Which of these 10 crystals of space group I-4 has a formation energy of -1.5152 eV/atom, within 0.1000 eV/atom? I calculated the formation energy with SCAN in VASP, one candidate at a time. From earlier calculations I have the mean nearest-neighbour distance for every candidate:

| candidate | mean nearest-neighbour distance (Å) |
|---|---|
| YGa2InN4 | 2.03 |
| Y2AlGaN4 | 2.01 |
| AlPO4 | 1.56 |
| BeSO4 | 1.49 |
| Sc2CdS4 | 2.46 |
| Al2CdS4 | 2.29 |
| MgCdGe2As4 | 2.49 |
| GaInHgTe4 | 2.69 |
| Sc2AlGaN4 | 1.96 |
| Ba2WMoO8 | 1.94 |

In earlier results for crystals of space group I-4, the formation energy is mostly higher when the mean nearest-neighbour distance is larger. This trend guides the choice. I started with AlPO4, which gives -2.9558 eV/atom. To bring the value up I chose YGa2InN4, with a larger mean nearest-neighbour distance (2.03 Å). It gives -0.7029 eV/atom. Drawing a straight line through the last two results points to a mean nearest-neighbour distance near 1.86 Å. I ran Ba2WMoO8, with 1.94 Å, and got -2.8480 eV/atom. By a straight line through the two latest results, the target lies near a mean nearest-neighbour distance of 2.00 Å. So next is Y2AlGaN4, at 2.01 Å: -1.3522 eV/atom. Above the target, so I went to a smaller mean nearest-neighbour distance. Sc2AlGaN4 (1.96 Å) gives -1.4488 eV/atom. That matches the target of -1.5152 eV/atom within the tolerance, so this crystal is the one, found after five runs.